There are 9 candidates, all of them crystals of space group R3m that contain sulfur. We want one with a maximum zone-centre phonon frequency without LO shift of 328 cm⁻¹, accurate to 3 cm⁻¹. The calculations use PBEsol+D3(BJ), run in SIESTA.

Earlier calculations provide one number per candidate, the volume per atom. The table shows them.

```
candidate	volume per atom (Å³)
GaHgSbS	26.06
Ga2SeS	22.19
GaCuTeS	21.91
Mg4CdTeS4	24.45
Al2SeS	22.33
GaInS2	22.50
In2SeS	26.68
MgHg3Se2S2	25.97
MgCd3Se2S2	25.43
```

Among crystals of space group R3m that contain sulfur, a larger volume per atom mostly goes with a lower maximum zone-centre phonon frequency without LO shift. This is known from earlier results. It helps us choose the next candidate. Step 1: calculate In2SeS. The result is 275 cm⁻¹. This is too low. So we choose a crystal with a smaller volume per atom: MgCd3Se2S2, with 25.43 Å³. It gives 328 cm⁻¹. That is close enough to 328 cm⁻¹. This crystal is our answer.